### A step-by-step screen of films that contain gallium for a wanted ionisation energy

In this example we have 12 films that contain gallium and want to find one whose ionisation energy is 5.0 eV, within 0.1 eV. The ionisation energy is calculated for one candidate at a time, using PBEsol in VASP 6.6.1. We can draw on earlier calculations here, since they give the band gap of every candidate. The table that follows summarizes them.

| candidate | crystal structure | film | band gap (eV) |
|---|---|---|---|
| LaGaO3(100) | Pnma | 11.0 Å | 2.686 |
| Al2GaN3(010) | – | 14 Å, Al at the surface | 2.278 |
| AlGaS3(001) | C2/m | 20.3 Å | 1.235 |
| Ga3InSb2AsP(010) | Cm | 10.5 Å | 0.645 |
| GaInSeS(100) | Pmn2_1 | 7.7 Å | 1.140 |
| GaP(110) | zinc blende | 5.8 Å | 0.289 |
| AlGa2InO6(100) | – | 13 Å, Al at the surface | 1.972 |
| Ga5As3P2(010) | Cm | 3.9 Å | 1.601 |
| Al2GaSb3(100) | Imm2 | 8.7 Å | 0.609 |
| GaBSb2(11-20) | P3m1 | 4.0 Å | 0.827 |
| GaAs(11-20) | wurtzite | 12.0 Å | 1.076 |
| Y2AlGaN4(010) | Cm | 7.0 Å | 1.582 |

To choose among the candidates, we rely on earlier results for films that contain gallium. In those, a larger band gap has mostly been accompanied by a higher ionisation energy. For Al2GaN3(010), the first candidate, the result is 5.6 eV. To bring the value down toward the target, we pick a crystal with a smaller band gap, namely Ga5As3P2(010) with 1.601 eV. It yields 5.3 eV. A linear estimate from the last two results gives a band gap of about 0.924 eV. The closest remaining candidate is GaBSb2(11-20), at 0.827 eV. The result is 5.1 eV. This crystal therefore meets the target of 5.0 eV within the tolerance, and the search stops after three runs.